To identify which of 8 crystals that contain oxygen has a band gap of 3.6 eV within 0.2 eV, we calculate the candidates one at a time with r2SCAN in VASP 6.6.1.

The table below lists the formation energy of each candidate from earlier calculations.

<table>
<tr><th>candidate</th><th>structure</th><th>formation energy (eV/atom)</th></tr>
<tr><td>Ba2ZrO4</td><td>I4/mmm</td><td>-3.43</td></tr>
<tr><td>Hf3TiO8</td><td>P-4m2</td><td>-3.69</td></tr>
<tr><td>PbO2</td><td>rutile</td><td>-1.00</td></tr>
<tr><td>GaInAg2O4</td><td>C2/m</td><td>-1.33</td></tr>
<tr><td>ScTa2InO8</td><td>P2</td><td>-3.08</td></tr>
<tr><td>SrTi2PbO6</td><td>P-6m2</td><td>-2.76</td></tr>
<tr><td>CrSO6</td><td>P4/mmm</td><td>-0.61</td></tr>
<tr><td>Mg5ZnO6</td><td>C2/m</td><td>-2.79</td></tr>
</table>

Among crystals that contain oxygen, a higher formation energy mostly goes with a smaller band gap in earlier results. We use this trend to choose the next candidate.

1. Starting with PbO2, we find a band gap of 0.0 eV.
2. This is too low, so we turn to a crystal with a lower formation energy: Ba2ZrO4, with -3.43 eV/atom, gives 3.6 eV.

With this result, the search finds the crystal that matches the target of 3.6 eV.